### The mean nearest-neighbour distance of WMoTeS3 (single layer) as a function of biaxial strain in its plane

To pin down the biaxial strain in its plane at which WMoTeS3 (single layer) had a mean nearest-neighbour distance of 2.458 Å, within 0.002 Å, a series of PBEsol runs was made in VASP. Only a fixed set of settings was available for the simulations: 0, +0.8, +1.6 and +3.2 %.

The search began at +0.8 %, which gave 2.449 Å. The value so far was too low. Since stretching a crystal usually moves its atoms apart, the next run used +1.6 %, which gave 2.454 Å. Since the last step had not gone far enough, a run at +3.2 % followed. It gave 2.464 Å. Neither of the two neighbouring settings, +1.6 % and +3.2 %, gave a result within the tolerance, even though 2.458 Å lay between their values. The best of them was +1.6 %, with 2.454 Å. A straight line between the two results met the target at roughly +2.24 %.